**Finding the strain along [001] under uniaxial stress that gives TiO2 (P4_2/mnm) the wanted volume per atom**

The task is to find out at which strain along [001] under uniaxial stress the volume per atom of TiO2 (P4_2/mnm) equals 10.092 Å³, within 0.009 Å³, using calculations with Buckingham in LAMMPS. We can only run the calculations at the following settings: -1, 0, +1 and +2 %. Values in between are not available.

For a start, we try 0 %, which gives 10.122 Å³. The current result is too high. We can use what we know, namely that stretching a crystal usually gives it more volume, to pick -1 % as the next setting. It gives 10.075 Å³. Between -1 % and 0 % there are no other settings to try, and the target of 10.092 Å³ falls between their results. Neither result is within the tolerance, though. The best we have is -1 %, at 10.075 Å³. A straight-line estimate puts the target at about -0.6 %.